Here we look for a crystal among 17 sulfur-doped crystals with a substitution energy of -1.1 eV, within 0.2 eV, calculating the substitution energy with PBEsol in the unnamed code candidate by candidate. The table below lists the change in volume per atom of each candidate, taken from earlier calculations.

| candidate | crystal structure | defect | change in volume (%) |
|---|---|---|---|
| CdCuAgSnSe4 | I-4 | S-doped, cell of 40 atoms | -0.72 |
| MnIrB2P2 | P1 | S-doped, cell of 36 atoms | 1.20 |
| Ca2Ga2O5 | Ima2 | S-doped, cell of 36 atoms | 4.54 |
| AuSnSb | P2_13 | S-doped, cell of 24 atoms | -1.30 |
| Cs5RbCl6 | P-3m1 | S-doped, cell of 36 atoms | 0.27 |
| BeTe | zinc blende | S-doped, cell of 54 atoms | -1.46 |
| Ti8C5 | R-3m | S-doped, cell of 26 atoms | 2.52 |
| MgSiN2 | P3m1 | S-doped, cell of 36 atoms | 5.03 |
| BaCd2P2 | P-3m1 | S-doped, cell of 30 atoms | 0.54 |
| Ti5Ge3N | P6_3/mcm | S-doped, cell of 36 atoms | 2.44 |
| ScInN2 | Pmn2_1 | S-doped, cell of 32 atoms | 3.84 |
| ScAlN2 | C2/m | S-doped, cell of 48 atoms | 2.35 |
| Ta2WMoC4 | Amm2 | S-doped, cell of 24 atoms | 2.79 |
| CdO | rock salt | S-doped, cell of 32 atoms | 3.10 |
| Li7TaO6 | R3 | S-doped, cell of 56 atoms | 3.80 |
| Sr2Ti2Sb2OF2 | I4/mmm | S-doped, cell of 36 atoms | -1.65 |
| Bi2SeO2 | I4/mmm | S-doped, cell of 25 atoms | -0.90 |

In earlier results for sulfur-doped crystals, the ones with a larger change in volume per atom mostly had a higher substitution energy as well. This serves as a guide for the search.

The first crystal calculated is S-doped BaCd2P2. Its substitution energy is -0.4 eV. That is too high, so the next candidate has a smaller change in volume per atom: S-doped CdCuAgSnSe4, with -0.72 %. It gives -0.2 eV. The result for S-doped CdCuAgSnSe4 moved away from the target, against the rule of thumb, so the change in volume per atom is not all that counts. The search goes on. Since the result is above the target, a crystal with a smaller change in volume per atom comes next. S-doped Sr2Ti2Sb2OF2, at -1.65 %, gives -1.5 eV. A straight line through the last two results puts the target at a change in volume per atom of about -1.36 %. Of the candidates left, S-doped AuSnSb comes nearest, at -1.30 %, and gives -0.1 eV. That is above the target. Next comes S-doped BeTe, with a smaller change in volume per atom of -1.46 %, and it gives -0.9 eV. This crystal is within the tolerance, and the search is complete.